**Search for a given mean nearest-neighbour distance among crystals that contain platinum**

Among 16 crystals that contain platinum, one is sought whose mean nearest-neighbour distance equals 2.675 Å, to within 0.010 Å. Candidates are calculated one after another with PET-OMAD-S, using UPET 0.3.1.

The mean atomic mass of each candidate is already known and is listed in the following table.

```
candidate           mean atomic mass (u)
VPt2 (Immm)                          147
Mg2HgPt (P6_3/mmc)                   111
Sr2Mg5Pt5 (Amm2)                     106
Zn3AlPt3Sn (Amm2)                    116
LiPtRhBi (F-43m)                     128
ZrPtSi (Pnma)                        105
Pt8Bi2Te (P4/mmm)                    191
La2CdPtGe2 (P-6m2)                   122
PtRhMo6 (Pm-3)                       109
Al4Ni3Pt (R3)                         60
ZnAgPt2 (P4/mmm)                     141
Cu6PtIr3 (P-6m2)                     115
PtIr (R-3m)                          194
ZnPtGe2 (P-3m1)                      101
TaPt6SiGe (P-6)                      161
NiPtRu2 (P2/m)                       114
```

The choice of candidates rests on earlier findings for crystals that contain platinum, according to which their mean atomic masses and mean nearest-neighbour distances mostly increase together.

The first candidate is Zn3AlPt3Sn, and its mean nearest-neighbour distance comes out at 2.589 Å. This result is too low, so a crystal with a higher mean atomic mass is taken next: VPt2, whose mean atomic mass is 147 u. It gives 2.674 Å. This crystal thus satisfies the condition of the search, which ends here.